**The biaxial strain in the (001) plane at which NbW3CN3 (Cm) reaches a target strain normal to the plane**

For NbW3CN3 (Cm), we search for the biaxial strain in the (001) plane that gives a strain normal to the plane of 1.060 % within 0.200 %. The calculations use PBE in Quantum ESPRESSO 7.5. Only the settings -3, -1.5, +1.5 and +3 % are open to calculation.

The first run, at -3 %, gives 1.909 %.
The value so far is too high. Since a crystal that is stretched in a plane usually gets thinner across it, the next run moves to +1.5 %, which gives -0.855 %.
Drawing a straight line through the last two results, we expect the target at about -1.6 %. The nearest setting, -1.5 %, yields 0.923 %.
The result meets the target within the tolerance, and the search stops after three runs.